Which of 12 crystals that contain aluminium has a formation energy of −0.54 eV/atom, within 0.05 eV/atom? We calculate the formation energy with r2SCAN in VASP 6.6.1, one candidate at a time. Here is the mean nearest-neighbour distance for each candidate, taken from earlier calculations.

| candidate | mean nearest-neighbour distance (Å) |
|---|---|
| Al2Ru (Pnma) | 2.5600 |
| Al3Ni (P-6m2) | 2.5384 |
| Al4GeO8 (C2/m) | 1.7939 |
| AlIn2AsN2 (Cm) | 2.0963 |
| YAlN2 (R-3m) | 2.2067 |
| YAl2Ga3N6 (P-4m2) | 1.9594 |
| Al5GaAs2P4 (Cm) | 2.3820 |
| Al4Cu2AsPSe4 (C222) | 2.3962 |
| AlGaIn2Sb4 (Pmm2) | 2.7186 |
| MgAlAu2 (P6_3/mmc) | 2.6929 |
| GaAlSb2 (C222) | 2.8127 |
| Zr5Al2C3 (R-3m) | 2.4428 |

Earlier results for crystals that contain aluminium show that a larger mean nearest-neighbour distance mostly goes with a higher formation energy. This guides the choice. The search begins with GaAlSb2, which gives 0.08 eV/atom. Since the result is too high, we choose a crystal with a smaller mean nearest-neighbour distance. This is Al2Ru, at 2.5600 Å. Its result is −0.68 eV/atom. Since the result is too low, we choose a crystal with a larger mean nearest-neighbour distance. This is MgAlAu2, at 2.6929 Å. Its result is −0.54 eV/atom. That matches the target. The search stops here.